Our question: which of 10 crystals of three elements has a formation energy of -1.63 eV/atom, within 0.07 eV/atom? We calculate the formation energy for one candidate at a time, with r2SCAN-L in VASP.

Each candidate's mean atomic mass is known in advance. The table gives it:

<table>
<tr><th>candidate</th><th>mean atomic mass (u)</th></tr>
<tr><td>TiCu4Ru (F-43m)</td><td>67</td></tr>
<tr><td>Y3Mg2Zn (P-3m1)</td><td>63</td></tr>
<tr><td>Ca2MgS3 (Cc)</td><td>33</td></tr>
<tr><td>TaNbN (P4/nmm)</td><td>96</td></tr>
<tr><td>Li3BiO4 (I-42m)</td><td>37</td></tr>
<tr><td>TaAg2Pt2 (Cm)</td><td>157</td></tr>
<tr><td>TaNb3C4 (Pm-3m)</td><td>63</td></tr>
<tr><td>MgZnO2 (P-4m2)</td><td>30</td></tr>
<tr><td>Y3Mg2Al (P-3m1)</td><td>57</td></tr>
<tr><td>MgHgS2 (I-42d)</td><td>72</td></tr>
</table>

For crystals of three elements, past results show a trend. When the mean atomic mass is higher, the formation energy is mostly higher as well. We let this guide the search.

We begin with TiCu4Ru. Its calculated formation energy is -0.03 eV/atom. Since the value exceeds the target, the next candidate should have a lower mean atomic mass. This is MgZnO2, at 30 u, which yields -2.19 eV/atom. Fit a straight line to the last two points. The target falls at a mean atomic mass of roughly 40 u. We pick Li3BiO4 (37 u), the nearest one left. We get -1.63 eV/atom. That is our crystal. In total we made three runs.